## Finding a crystal with a given ionisation energy among films that contain cadmium

There are 12 films that contain cadmium to choose from. The aim is an ionisation energy of 5.2 eV, within 0.1 eV. Candidates are calculated one after the other with PBEsol in GPAW.

Earlier calculations give the band gap of each candidate. The table lists them.

| candidate | crystal structure | film | band gap (eV) |
|---|---|---|---|
| CsLaCdN2(100) | Cmc2_1 | 3.7 Å | 0.7 |
| Cd2AsCl(11-20) | R3m | 4.4 Å | 1.9 |
| MgCdTe2(11-20) | P3m1 | 9.2 Å | 2.1 |
| BaCdAsF(100) | P4/nmm | 6.6 Å | 0.6 |
| ZnCd2SeS2(010) | Imm2 | 12.1 Å | 1.4 |
| CdZnS2(11-20) | P3m1 | 5.9 Å | 2.3 |
| Zn2Cd2SeS3(11-20) | – | 8 Å, Se at the surface | 2.1 |
| CdS(10-10) | wurtzite | 7.2 Å | 1.6 |
| ZnCd3Se3S(010) | Cm | 4.2 Å | 2.3 |
| Cd3Te2Se(100) | I-4m2 | 6.8 Å | 1.3 |
| CdPbTeSe(11-20) | R3m | 6.4 Å | 1.6 |
| Zn2CdTe2Se(11-20) | P3m1 | 8.5 Å | 1.6 |

Earlier results for films that contain cadmium help here. In them, band gap and ionisation energy mostly increase together. The choice of candidate follows from this.

Cd2AsCl(11-20) is the first candidate. It gives an ionisation energy of 5.6 eV. The value lies above the target. So the next candidate should have a smaller band gap. We take CdS(10-10), whose band gap is 1.6 eV. The result is 5.9 eV. With CdS(10-10), the value moved the wrong way. The rule of thumb does not hold here. The band gap alone does not decide the result. We continue. Since the result is too high, the next candidate has a smaller band gap. It is Cd3Te2Se(100), whose band gap is 1.3 eV. The calculation gives 5.3 eV. The value meets the target of 5.2 eV. The search ends with this crystal.